### Search for a wanted minimum direct gap among films with (100) faces

This memo describes a search among 11 films with (100) faces for a crystal whose minimum direct gap is 1.78 eV, within 0.05 eV. Each candidate is calculated in turn with r2SCAN in the unnamed code. From earlier calculations, the mean nearest-neighbour distance is already known for each candidate. The values are as follows.

| candidate | crystal structure | film | mean nearest-neighbour distance (Å) |
|---|---|---|---|
| AlGa2In3P6(100) | C2 | 18.0 Å | 2.408 |
| HfSnO4(100) | Cmmm | 10.2 Å | 2.016 |
| CsAg3S2(100) | C2/m | 7.3 Å | 2.616 |
| Zn4BeTe2Se3(100) | Imm2 | 8.1 Å | 2.404 |
| Mg2SnO4(100) | Pbam | 5.2 Å | 1.949 |
| MgCdHg3S5(100) | Imm2 | 6.2 Å | 2.476 |
| GaIn4Sb5(100) | I-4m2 | 9.3 Å | 2.776 |
| ZnCd2S3(100) | C2 | 12.0 Å | 2.384 |
| GaInO3(100) | C2/m | 12.7 Å | 1.902 |
| SiC(100) | C2/m | 10.0 Å | 1.723 |
| Bi2SO2(100) | Pnnm | 5.7 Å | 2.280 |

Since earlier results for films with (100) faces mostly pair a larger mean nearest-neighbour distance with a smaller minimum direct gap, the mean nearest-neighbour distance of each candidate serves as a guide to its minimum direct gap. First, Mg2SnO4(100) is calculated, giving 2.72 eV. This is too high, so the next candidate has a larger mean nearest-neighbour distance: MgCdHg3S5(100), whose mean nearest-neighbour distance is 2.476 Å. It gives 1.16 eV. A linear estimate puts the target at a mean nearest-neighbour distance of about 2.267 Å. Of the remaining crystals, Bi2SO2(100) comes closest with 2.280 Å, and its calculation gives 1.78 eV. That value is close enough to 1.78 eV, so this crystal is the one sought, found after three runs.